# Selecting from films that contain gallium by band gap

The aim is to find, among 15 films that contain gallium, one with a band gap of 1.32 eV (tolerance 0.06 eV). Candidates are calculated one by one using PBE in the unnamed code.

Earlier calculations give the following values of mean nearest-neighbour distance for the candidates:

```
candidate	crystal structure	film	mean nearest-neighbour distance (Å)
Sc3GaN4(100)	I4/mmm	4.5 Å	2.118
Mn2AlGa(110)	Pmmm	13.0 Å	2.619
GaInAsP(010)	Cm	8.2 Å	2.447
AlGaIn2Sb4(010)	Cm	4.5 Å	2.698
GaAs(10-10)	wurtzite	14.0 Å	2.459
Al4Ga6Sb5P5(11-20)	–	9 Å, P at the surface	2.480
AlGaBAs3(11-20)	P3m1	5.8 Å	2.226
GaInSbP(11-20)	R3m	6.4 Å	2.536
LaGa2Ni(100)	Cmmm	6.4 Å	2.602
Ga4SbAsP2(11-20)	R3m	8.1 Å	2.418
CaGa2(11-20)	P6_3/mmc	4.5 Å	2.738
InGaZnO4(11-20)	R3m	6.7 Å	1.958
Ga5As4P(11-20)	R3m	4.0 Å	2.395
Ga2InAs3(100)	Imm2	6.1 Å	2.509
Mn3Ga2InNi6(10-10)	P-3m1	7.2 Å	2.436
```

For films that contain gallium, earlier results link a larger mean nearest-neighbour distance to a smaller band gap in most cases, so candidates were chosen with this in mind. A first calculation for Ga2InAs3(100) returns 0.45 eV. Too low. Moving to a smaller mean nearest-neighbour distance, the search takes AlGaBAs3(11-20), at 2.226 Å, which returns 0.39 eV. The rule of thumb fails for AlGaBAs3(11-20): its result is further from the target than before. Mean nearest-neighbour distance therefore cannot be the only factor, and the search continues. To bring the value up, a candidate with a smaller mean nearest-neighbour distance is needed. InGaZnO4(11-20), whose mean nearest-neighbour distance is 1.958 Å, gives 1.53 eV. With the result too high, the next choice is Sc3GaN4(100), which has a larger mean nearest-neighbour distance (2.118 Å). The calculation gives 1.33 eV. The result lies within the tolerance, which makes this the crystal being looked for.